# Matching a set change in volume per atom within a group of vanadium-doped crystals that contain selenium

We look among 10 vanadium-doped crystals that contain selenium for a change in volume per atom of -0.364 % within 0.070 %, calculating one candidate after another with rev-vdW-DF2 in VASP. Known distances to the site's neighbours of the candidates, from earlier calculations:

\begin{tabular}{lrrr}
\hline
candidate & crystal structure & defect & mean distance to neighbours (Å) \\
\hline
WMoTeSe3 & P3m1 & V-doped, cell of 24 atoms & 2.578 \\
ZrHfSe2S2 & P-3m1 & V-doped, cell of 24 atoms & 2.455 \\
TaWTe2Se2 & P-6m2 & V-doped, cell of 24 atoms & 2.674 \\
WMoSe2S2 & P-6m2 & V-doped, cell of 24 atoms & 2.379 \\
W2TeSe3 & P3m1 & V-doped, cell of 24 atoms & 2.583 \\
PtSe2 & CdI2 type & V-doped, +1.5\% biaxial strain in the (0001) plane, cell of 27 atoms & 2.537 \\
HfMoTeSe3 & P3m1 & V-doped, cell of 24 atoms & 2.534 \\
WMoTe2Se2 & P-6m2 & V-doped, cell of 24 atoms & 2.524 \\
NbMoTe2Se2 & P3m1 & V-doped, cell of 24 atoms & 2.609 \\
TiPtSe2S2 & P-3m1 & V-doped, cell of 24 atoms & 2.450 \\
\hline
\end{tabular}

In earlier results for vanadium-doped crystals that contain selenium, distances to the site's neighbours and changes in volume per atom mostly rise together, a larger distance to the site's neighbours going with a larger change in volume per atom. This guides the choice.

1. Start with V-doped ZrHfSe2S2: -3.194 %.
2. Too low, hence V-doped TaWTe2Se2, with distance to the site's neighbours 2.674 Å, which is larger. It gives 0.150 %.
3. The last two results, joined by a straight line, point to a distance to the site's neighbours near 2.640 Å. V-doped NbMoTe2Se2, at 2.609 Å, comes nearest and gives -0.170 %.
4. A linear estimate places the target near a distance to the site's neighbours of 2.570 Å. Of the remaining candidates, V-doped WMoTeSe3 (2.578 Å) is closest and yields -0.599 %.
5. A straight line through the last two results puts the target at a distance to the site's neighbours of about 2.595 Å. Nearest among those left is V-doped W2TeSe3 (2.583 Å), which gives -0.366 %.

So this crystal is the one sought.